A band gap of 5.756 eV, within 0.200 eV, is looked for among 13 crystals of space group Amm2. Candidates are calculated singly with HSE06@PBE in GPAW 26.7.0. The calculations were done on structures that had previously been relaxed with PBEsol.

Known values of mean atomic mass for all candidates are given in the following table.

| candidate | mean atomic mass (u) |
|---|---|
| BaSrHf2O6 | 67.8 |
| Zn3CdSe4 | 78.1 |
| Zn3CdS4 | 54.6 |
| TaSbO5 | 54.7 |
| NaLiB2F8 | 17.0 |
| Zn3CdO4 | 46.6 |
| CsPbIBr2 | 125.4 |
| MgZn2CdSe4 | 72.9 |
| GaAl3As4 | 56.3 |
| Li4TeSeO8 | 25.9 |
| Cs2PtI3Cl | 125.3 |
| K2TaNbO6 | 44.8 |
| NaAgCl2 | 50.4 |

The candidates were chosen with the help of a trend seen in earlier results for crystals of space group Amm2: where the mean atomic mass is higher, the band gap is mostly smaller.

The search is started with Zn3CdS4. Its band gap is found to be 2.927 eV. The value lies below the target, and a candidate with a lower mean atomic mass is taken: NaLiB2F8 (17.0 u), which gives 10.474 eV. Following a straight line through the last two results, a mean atomic mass of about 40.5 u should fit. K2TaNbO6, with 44.8 u, is the nearest remaining and gives 5.881 eV. The target of 5.756 eV is met within the tolerance, so this crystal is the one that was looked for.